A crystal is sought among 11 crystals of two elements whose heat capacity at 300 K lies within 1 J/(K·mol of atoms) of 17 J/(K·mol of atoms). The candidates are calculated in turn with LDA, run in Quantum ESPRESSO.

Earlier calculations give the following values of volume per atom for the candidates.

```
candidate     structure  volume per atom (Å³)
Na2Se      antifluorite                24.529
Si3C5             P-43m                 8.943
BAs         zinc blende                13.375
LaH2           fluorite                14.319
CaTe          rock salt                29.911
Li2O       antifluorite                 7.591
ZnO           rock salt                 9.368
MnSi          CsCl type                10.338
FeSi          CsCl type                 9.938
BaF2           fluorite                18.686
SnSe          rock salt                25.569
```

Earlier results for crystals of two elements show that those with a larger volume per atom mostly have a higher heat capacity at 300 K. This guides the choice of candidates. We start with FeSi, which gives 21 J/(K·mol of atoms). The last value is too high. Choosing a smaller volume per atom leads to Li2O, with a volume per atom of 7.591 Å³, which gives 17 J/(K·mol of atoms). Since this value is within the tolerance of the target, the crystal is the one sought, found after two runs.